# On the shear strain between [001] and [100] required for a given mean nearest-neighbour distance of CaCuO2 (P4/mmm)

This problem asks for the shear strain between [001] and [100] that brings the mean nearest-neighbour distance of CaCuO2 (P4/mmm) to 2.052 Å, within 0.001 Å. Each run is a WC calculation in Quantum ESPRESSO. Only the settings 0, +1.8, +3.6 and +5.4 % are available for the runs.

A first run is made at 0 %. It gives 2.054 Å. The first run, at the extreme setting, gave a value that was too high, which leaves only one direction open. The run at +1.8 % comes next and yields 2.049 Å. No available setting meets the target of 2.052 Å. The neighbouring settings 0 % and +1.8 % bracket it, yet both results fall outside the tolerance. The nearest is 0 %, at 2.054 Å, and linear interpolation between the two places the target at about +0.7 %.